Finding the biaxial strain in the (001) plane that gives PdH12N6O4 (C2/m) a chosen band gap

The aim here is a band gap of 0.17 eV for PdH12N6O4 (C2/m), to within 0.01 eV, by adjusting the biaxial strain in the (001) plane. Each trial is a calculation with r2SCAN+rVV10 in VASP 6.6.1. The calculations can only be carried out at a fixed set of settings, namely 0, +1.2, +2.4 and +3.6 %.

A first calculation at +3.6 % yields 0.26 eV. The first run already used a setting at one end of the available range, and its result came out too high. That leaves only settings on one side to try, so the next run uses +1.2 %. It gives 0.22 eV. The direction was right and the step too small. At 0 %, further along, the result is 0.17 eV. This result is within the tolerance, which brings the search to an end.